The task is to identify which of 8 crystals of the WC type has a Young's modulus of 340 GPa, within 20 GPa. The Young's modulus is calculated for one candidate at a time with PBE in SIESTA. Values of the formation energy from earlier calculations are available for all candidates and are tabulated below.

```
candidate  formation energy (eV/atom)
CuIr                             0.13
WP                              −0.39
MoP                             −0.67
MgAl                             0.03
TaN                             −1.35
NbN                             −1.36
TaCu                             0.26
WN                              −0.27
```

For crystals of the WC type, earlier results indicate that the Young's modulus is mostly lower where the formation energy is higher. This trend is used to select the next candidate.

1. The first candidate is MgAl, whose Young's modulus comes out as 63 GPa.
2. The result lies below the target, so MoP is taken next because of its lower formation energy of −0.67 eV/atom. It gives 331 GPa.

The crystal sought has thus been found after two runs.